Reaching a chosen minimum direct gap in ZrHf2Si3N8 (P1) by adjusting the biaxial strain in the (010) plane

For ZrHf2Si3N8 (P1), the biaxial strain in the (010) plane giving a minimum direct gap of 2.68 eV within 0.01 eV is sought through PBEsol calculations in VASP. Within this study, simulations are restricted to -2, -1, 0, +1 and +2 %.

At 0 %, the initial calculation yields 2.61 eV.

This is too low, and one run does not indicate the direction, so a second run at -2 % follows. It gives 2.68 eV.

This lies within the tolerance of the target, so the search ends after two runs.